We want the biaxial strain in the (100) plane at which CdSiO3 (C2/m) has an effective electron mass of 0.349 mₑ, give or take 0.005 mₑ. To find it we run PBE calculations with ABINIT 10.8.3. What we have to work with is a fixed set of settings, namely -4.5, -3, -1.5 and 0 %.

Our opening run at 0 % yields 0.337 mₑ. An extreme setting was tried first, and its value is too low. The search therefore moves to the remaining side, starting with -1.5 %, which yields 0.349 mₑ. This lands close enough to 0.349 mₑ, so we are done after two runs.